Calculations with r2SCAN, carried out in the unnamed plane-wave code, are used to find the strain along [100] under uniaxial stress that brings the mean nearest-neighbour distance of TiCu (P4/mmm) to 2.6728 Å, within 0.0100 Å. Runs exist for 0, +1.2, +2.4 and +3.6 % only.

The first run, at +1.2 %, gives 2.6460 Å. The result falls short of the target. To find the direction, a second run follows at +3.6 % and yields 2.6004 Å.

The last two runs, joined by a straight line, point to roughly −0.2 %. 0 % is the closest setting available and yields 2.6949 Å. Settings 0 % and +1.2 % sit next to each other, and their results enclose 2.6728 Å without either falling within the tolerance. Closest is 0 %, giving 2.6949 Å. A linear estimate puts the target at about +0.5 %.